Among 8 crystals of space group Pmmm, a crystal with a maximum atomic spin moment of 2.944 μB (tolerance 0.070 μB) is sought. Candidates are calculated one after the other with LDA using the unnamed code. Earlier calculations have given the density of states near the Fermi level for every candidate. These values are collected below.

```
candidate  DOS within 0.2 eV of the Fermi level (states/eV per atom)
MnGaNiRh                                                         0.4
MnZnNiRh                                                         0.5
Mn2CoRu                                                          1.7
MnInNiRh                                                         0.4
Co4Ni3Cu                                                         1.2
MnAlNiIr                                                         0.5
MnAlNiAu                                                         0.8
MnAlNiRh                                                         0.4
```

In earlier results for crystals of space group Pmmm, the density of states near the Fermi level and the maximum atomic spin moment mostly change in opposite directions: a higher density of states near the Fermi level is accompanied by a smaller maximum atomic spin moment. The choice of candidates follows this trend. The first candidate is MnAlNiRh, and its maximum atomic spin moment comes out as 3.370 μB. Since the result is too high, a higher density of states near the Fermi level is required. The candidate MnAlNiAu (0.8 states/eV per atom) gives 2.897 μB. The crystal looked for is thus identified, its result matching the target of 2.944 μB.